Among 10 crystals that contain silicon, we are looking for a minimum direct gap of 1.38 eV, within 0.08 eV, calculating one candidate after another with GFN1-xTB in tblite.

The mean atomic mass is already known for every candidate and is listed below.

```
candidate          mean atomic mass (u)
Si3Ge2C5 (P3m1)                    29.0
Si6GeC7 (I-4m2)                    23.2
Si6PbC7 (I-4m2)                    32.8
SiGe2 (P3m1)                       57.8
Si5SnN8 (Pm)                       26.5
TiSi4GeN8 (F-43m)                  24.6
Si3Ge (Pm)                         39.2
Si3SnC4 (Cm)                       31.4
HfSi4C5 (P3m1)                     35.1
SiC (R-3m)                         20.0
```

For crystals that contain silicon, past results suggest that a smaller minimum direct gap usually comes with a higher mean atomic mass. We pick candidates with that in mind.

The first candidate is Si3SnC4, and it gives 2.75 eV.

Too high. Going to a higher mean atomic mass, we tried SiGe2 (57.8 u) and got 0.73 eV.

Too low. Going to a lower mean atomic mass, we tried Si3Ge (39.2 u) and got 0.36 eV.

For Si3Ge the result moved away from the target, which shows that the mean atomic mass alone does not settle it. The search continues. To bring the value up to the target, we chose a crystal with a lower mean atomic mass, namely Si6PbC7 at 32.8 u. The result is 1.87 eV.

Drawing a straight line through the two latest results, the target should sit at a mean atomic mass of roughly 34.9 u. Among those left, HfSi4C5 is nearest at 35.1 u. Its result is 1.36 eV.

That matches the target of 1.38 eV, so this crystal is our answer and the search is done.